This page tracks a search for the biaxial strain in the (001) plane that brings the density of Na2AlInSi4O12 (C2) to 3.508 g/cm³ within 0.010 g/cm³, with each run done in VASP at the PBE level. Runs are only possible at the following settings: -1.2, 0, +1.2 and +2.4 %.

The search begins at 0 %, where the value is 3.635 g/cm³. Our current value is too high. Physics points the way here: stretching a crystal usually lowers its density. Following that, we moved to +1.2 % and obtained 3.570 g/cm³. A linear estimate based on the last two runs suggests about +2.3 %, so the next run is at +2.4 %, which comes out at 3.506 g/cm³. This lies within the tolerance of the target, so the search ends here, after three runs.